The target is a mean nearest-neighbour distance of 2.536 Å for TaP (WC type), with a tolerance of 0.001 Å. Runs with PBE in GPAW 26.7.0 are made at different values of the biaxial strain in the (0001) plane until it is met. Calculations are available only at -1.2, 0, +1.2 and +2.4 %.

Starting at +2.4 %, the calculation returns 2.560 Å.
The value so far is too high. It is known that stretching a crystal usually moves its atoms apart. The next run therefore uses +1.2 %, which gives 2.551 Å.
A linear estimate from the last two results points to about -0.8 %. The closest setting that can be used is -1.2 %. It yields 2.535 Å.
With this value the target is reached within the tolerance. The search is complete.